**Screening crystals that contain titanium for a given formation energy**

This entry searches 12 crystals that contain titanium for one with a formation energy of -3.2372 eV/atom, within 0.0900 eV/atom. Candidates are calculated one by one with PBE in ABINIT 10.8.3. Known mean nearest-neighbour distance, taken from earlier calculations, per candidate:

```
candidate	mean nearest-neighbour distance (Å)
TiSnS4 (Imma)	2.483
Hf2TiC2N (P3m1)	2.239
ZrHfTi2O8 (I-4)	1.904
CaTi2PbO6 (P4mm)	1.976
BaSrTiSnO6 (F-43m)	2.167
Ti2CrN3 (P-3m1)	2.096
ZrHfTi2O8 (C222)	1.998
ZrTi2N3 (P-3m1)	2.168
ZrTiO4 (P-4m2)	1.987
ZrTi2B6 (R-3m)	1.990
TiTaN2 (Imm2)	2.190
TiGeO3 (cubic perovskite)	2.100
```

In earlier data on crystals that contain titanium, candidates whose mean nearest-neighbour distance is larger mostly also have a formation energy that is higher. The next pick relies on this.

ZrTi2N3 is calculated first. It gives -1.7102 eV/atom.

That is too high. So the next candidate has a smaller mean nearest-neighbour distance: ZrHfTi2O8 (I-4), with 1.904 Å. It gives -3.2118 eV/atom.

This crystal meets the target. Done.